## Finding the thickness of a film with (11-20) faces that gives AlAg (WC type) a target mean nearest-neighbour distance

The task is to find the thickness of a film with (11-20) faces at which AlAg (WC type) has a mean nearest-neighbour distance of 2.7091 Å, within 0.0010 Å. Calculations with PBE in VASP provide the answer. You can run the calculation only at 6, 7.4, 8.9 and 10.4 Å.

The first run, at 6 Å, gives 2.6611 Å.

The first value is too low, and the setting behind it already lies at the edge of the range. The remaining candidates all lie on one side, and 7.4 Å comes next. It yields 2.7085 Å.

This lies within the tolerance, so the search stops.